Among 15 films that contain oxygen, one with an electron affinity of 4.45 eV is sought. The tolerance is 0.10 eV. Calculations use r2SCAN in VASP and cover one candidate per run. Structures were not relaxed in this step. They had been relaxed beforehand with LDA.

For each candidate, the band gap was calculated earlier. The table below collects these values.

```
candidate      crystal structure                    film  band gap (eV)
TiSnO4(100)                I-4m2                   5.7 Å           2.54
AgTcO4(001)               I4_1/a                  11.1 Å           1.25
Si5Se2O8(001)                  –  9 Å, Se at the surface           2.79
MgSiO3(001)                 Pnma                   9.5 Å           4.29
HfO2(001)                 rutile                   8.0 Å           3.80
Ta2O5(010)                  Cmmm                  19.4 Å           1.37
ZrO2(100)                 Pca2_1                  10.4 Å           4.01
CdO(110)             zinc blende                   7.1 Å           0.85
Si2N2O(110)                    –  14 Å, N at the surface           4.33
Mg2ZnO3(100)              P2_1/m                   5.1 Å           1.42
HfSiO4(010)                 Cmmm                  12.9 Å           2.18
MgSnO3(0001)                 R-3                  18.6 Å           3.75
Gd2O3(0001)                P-3m1                  17.3 Å           4.30
LiNbO3(11-20)                R3c                  10.1 Å           3.53
SnO2(100)               I4_1/amd                   6.0 Å           1.77
```

For films that contain oxygen, earlier results link the band gap to the electron affinity. A larger band gap mostly means a smaller electron affinity. Candidates are chosen accordingly.

The search starts with CdO(110). The calculated electron affinity is 5.01 eV. The value lies above the target. So the next candidate should have a larger band gap. Ta2O5(010) is chosen, at 1.37 eV. Its result is 4.47 eV. The tolerance is met. This crystal is the result of the search.